At which share of Sr replaced by Ba does SrAlSiH (P3m1) have a band gap of 0.870 eV? We accept a deviation of 0.007 eV. The calculations use optB88-vdW in CP2K 2026.2. We did not relax the structures with the same method. The relaxation was done before, with PBEsol. The available settings are 0, 33.3, 66.7 and 100 %. No other values can be used.

The first run is at 33.3 %. It gives 0.781 eV. The result is below the target. To find the direction, we run at 0 %. This gives 0.730 eV. A linear estimate from the last two runs gives about 91 %. The nearest setting available is 100 %. There we get 0.867 eV. This lies within the tolerance. The search took three runs.